The strain along [001] under uniaxial stress at which the volume per atom of Ga2O3 (C2/m) equals 11.30 Å³, to within 0.01 Å³, is found by calculations in tblite 0.8.0 with GFN1-xTB. The set of settings for which results can be obtained is limited to -2.4, -1.2, 0, +1.2 and +2.4 %.

First run: +1.2 %, result 11.24 Å³. With the value too low, the next setting is chosen on the side indicated by physics: stretching a crystal usually gives it more volume. This gives +2.4 %, with the result 11.30 Å³. This meets the target 11.30 Å³ within the tolerance. The search ends, having taken two runs.